At what biaxial strain in the (010) plane does the Fermi velocity of WMoN2 (Pmm2) reach 5.05 ×10⁵ m/s, to within 0.02 ×10⁵ m/s? We answer this with calculations using PBE in VASP. Runs are available at 0, +1.5, +3 and +4.5 % only, so the answer must be sought among these settings.

The first run, at 0 %, gives 5.28 ×10⁵ m/s. The opening run, at an extreme setting, gave too high a value. That leaves settings on a single side. Next is +1.5 %, with a result of 5.05 ×10⁵ m/s. This lies within the tolerance, so we are finished after two runs.